Our question: among 10 crystals that contain zinc, which one has a volume per atom of 12.2 Å³, to within 1.0 Å³? Each candidate is calculated separately with r2SCAN in VASP.

Before starting, it helps to list what we already know: the mean atomic mass of every candidate.

\begin{tabular}{lrr}
\hline
candidate & structure & mean atomic mass (u) \\
\hline
ZnCu & CsCl type & 64.46 \\
Zn2S3 & P-3m1 & 45.39 \\
ZnS & P6\_3mc & 48.72 \\
ZnS2 & Pa-3 & 43.17 \\
ZnO & P1 & 40.69 \\
ZnS & R3m & 48.72 \\
Cs4Zn & Pm-3m & 119.40 \\
CsZnI3 & cubic perovskite & 115.80 \\
KZnI3 & cubic perovskite & 97.04 \\
ZnO2 & Pa-3 & 32.46 \\
\hline
\end{tabular}

Among crystals that contain zinc, earlier results show that the volume per atom is mostly larger when the mean atomic mass is higher. This guides our choice of candidate.

Our first calculation is for Cs4Zn, with a result of 91.3 Å³. We are above the target, so we go to ZnO2, whose mean atomic mass of 32.46 u is lower. This gives 9.7 Å³. If the mean atomic mass and the result were linked by a straight line, the target would sit at about 35.12 u. We choose ZnO, whose mean atomic mass of 40.69 u is closest, and get 11.9 Å³. This lies within the tolerance, so the search ends with this crystal.